For AlFe (CsCl type), the mean nearest-neighbour distance depends on biaxial strain in the (001) plane. The aim is a value of 2.478 Å, within 0.001 Å. The calculations are done with CHGNet 0.3.0 in the chgnet package. The settings at which a calculation may be performed are restricted to -2, -1, 0, +1 and +2 %.

The first result is 2.486 Å. It comes from the run at 0 %. So far the result was too high. It is known that stretching a crystal usually moves its atoms apart. That pointed to −2 % as the next setting. The run gave 2.475 Å. Draw a straight line through the last two results. It meets the target near −1.5 %. The closest setting is −1 %, which gives 2.478 Å. This result is within the tolerance. In total the search used three runs.

The next table gathers the runs. Each row is one run, in the order it was made.

| strain (%) | mean nearest-neighbour distance (Å) |
|---|---|
| 0 | 2.486 |
| −2 | 2.475 |
| −1 | 2.478 |